The question here is at which thickness of a film with (10-10) faces the electron affinity of AlN (wurtzite) reaches 2.728 eV, within 0.010 eV. We answer it with HSE06+D3(BJ) calculations in VASP. The crystal structures used here had been relaxed beforehand with PBEsol. We were able to run the calculations at 5.4, 8.1, 10.8 and 13.5 Å, and at no other settings.

The first run, at 5.4 Å, gives 2.787 eV. With the first run at the extreme setting and its value too high, there is no room to move outward. The search proceeds with 10.8 Å and obtains 2.641 eV. The target is enclosed by the runs at 5.4 Å and 10.8 Å. A run at 8.1 Å, between these two, yields 2.727 eV. This lies within the tolerance, which completes the search.